Screening crystals of space group R3m that contain phosphorus by volume per atom

Among 10 crystals of space group R3m that contain phosphorus, which one reaches a volume per atom of 29.87 Å³, within 0.40 Å³? We calculate the volume per atom with PET-MAD-S 1.6+D3(BJ) in UPET 0.3.1, candidate by candidate.

The mean atomic mass is available for all candidates:

```
candidate  mean atomic mass (u)
Al7GaP8                      32
In8As5P3                     87
Al8As5P3                     43
Al3GaAsP3                    40
Zn2PBr                       60
Ga8As5P3                     64
Al2SbP                       52
SnPbP2                       97
LiYPCl                       41
SiPbP2                       74
```

Among crystals of space group R3m that contain phosphorus, a higher mean atomic mass mostly goes with a larger volume per atom. Earlier results show this. It guides which candidate to try next. First candidate: Al8As5P3, with a volume per atom of 21.68 Å³. Below the target, so we move to a higher mean atomic mass. SnPbP2 (97 u) yields 31.08 Å³. Drawing a straight line through the last two results gives about 90 u for the mean atomic mass. Of those left, In8As5P3 (87 u) is nearest: 26.97 Å³. The search ends here without a match. From the results so far and the rule that guided the search, the wanted crystal should have a mean atomic mass between 87 u and 97 u. None of the untried candidates has a mean atomic mass in that range. The closest result was that of SnPbP2, at 31.08 Å³.